At which pressure does the minimum direct gap of Zr2HfO6 (P-3m1) reach 3.737 eV, to within 0.006 eV? Calculations with AM05 in VASP answer the question. These calculations start from structures that had already been relaxed with PBE. The available runs cover 0, 2.5, 5, 7.5 and 10 GPa and nothing in between.

We start at 10 GPa and obtain 3.765 eV. An extreme setting was tried first, and the result was too high. The settings on the far side of it do not exist, so the search turns to 7.5 GPa. This run gives 3.735 eV. With the target reached within the tolerance, no further runs are needed. In total the search took two runs.